PBEsol calculations in Quantum ESPRESSO are used to find the strain along [0001] under uniaxial stress at which AlAgS2 (P3m1) has a mean nearest-neighbour distance of 2.404 Å, to within 0.001 Å. Runs are limited to -0.75, 0, +0.75 and +1.5 %.

The first run, at −0.75 %, gives 2.395 Å.

The last result is too low, and stretching a crystal usually moves its atoms apart. The next run therefore uses 0 % and gives 2.398 Å.

The last two points put the target near +1.50 % on a straight line. Run at +1.5 %, the nearest available, gives 2.404 Å.

That lies close enough to the target of 2.404 Å, and the search stops here after three runs.